## Locating the biaxial strain in the (0001) plane at which InAg (WC type) reaches a target density

This section determines the biaxial strain in the (0001) plane that gives InAg (WC type) a density of 9.19 g/cm³, within 0.02 g/cm³, from PBEsol calculations in GPAW 26.7.0. The available settings are limited to 0, +1.5, +3 and +4.5 %.

Our starting point is 0 %, with a result of 9.36 g/cm³. So far the result is too high. From physics, stretching a crystal usually lowers its density. This points to +1.5 %, and the run gives 9.19 g/cm³. This satisfies the tolerance, and the search concludes.